### The maximum zone-centre phonon frequency without LO shift of crystals of space group Fm-3m: a screening for a specified value

This search aims to identify, among 9 crystals of space group Fm-3m, one whose maximum zone-centre phonon frequency without LO shift equals 227 cm⁻¹ within 20 cm⁻¹. The maximum zone-centre phonon frequency without LO shift of each candidate is computed individually with PBE in VASP. For each candidate, the mean nearest-neighbour distance has already been calculated. The values are as follows.

```
candidate  mean nearest-neighbour distance (Å)
Cs2SnI6                                   3.21
WMoO6                                     1.91
Cs2SnCl6                                  2.77
YPb2BiO6                                  2.29
AlMo3                                     2.72
Sr2AlSbO6                                 2.11
Rb2SiF6                                   2.02
Cs2SnBr6                                  2.95
Ba2LuNbO6                                 2.23
```

In earlier results for crystals of space group Fm-3m, the mean nearest-neighbour distances and maximum zone-centre phonon frequencies without LO shift mostly move in opposite directions: a larger mean nearest-neighbour distance goes with a lower maximum zone-centre phonon frequency without LO shift. The search draws on this. For YPb2BiO6, the first candidate, the result is 719 cm⁻¹. This is above the target, so a crystal with a larger mean nearest-neighbour distance is taken next. The choice is Cs2SnBr6, whose mean nearest-neighbour distance is 2.95 Å, and it gives 196 cm⁻¹. From the last two results, a straight line gives a mean nearest-neighbour distance of about 2.91 Å as the estimate for the target. The candidate closest to it among those remaining is Cs2SnCl6 (2.77 Å), for which the calculation gives 280 cm⁻¹. The search was closed after three runs. The range in which the sought mean nearest-neighbour distance should lie, 2.77 Å to 2.95 Å, was inferred from the accumulated results and the guiding rule. No untried candidate falls within it. The closest result was 196 cm⁻¹, obtained for Cs2SnBr6.